## Finding the biaxial strain in the (0001) plane that gives In6Sb5As (P3m1) a set volume per atom

Goal: a volume per atom of 34.229 Å³ ± 0.060 Å³ for In6Sb5As (P3m1), by varying the biaxial strain in the (0001) plane. Calculations: PBEsol+D3(BJ), SIESTA. The calculations can be run at 0, +1, +2 and +3 % and at no other setting.

Start at +2 %, which gives 33.803 Å³. Stretching a crystal usually gives it more volume. With the value too low, the search moves to +3 %, which gives 34.255 Å³. The result is close enough to 34.229 Å³, so the search is complete after two runs. Interpolated, the value 34.229 Å³ itself lies at about +2.94 %.